**Tuning the density of NaLiB2O4 (I-4) by pressure**

The question is which pressure brings the density of NaLiB2O4 (I-4) to 3.037 g/cm³, within 0.006 g/cm³. It is answered by PBE calculations carried out with VASP. Runs are available at 0, 1.5, 3, 4.5 and 6 GPa and at no intermediate or further settings.

The run at 0 GPa is the first and gives 2.953 g/cm³. It is known that pressure raises the density. With the current value too low, this points to 1.5 GPa as the next setting. The run gave 2.983 g/cm³.

Drawing a straight line through the last two points puts the target near 4.2 GPa. The run at 4.5 GPa, the nearest available setting, gives 3.039 g/cm³. This is within the tolerance, so the search ends after three runs.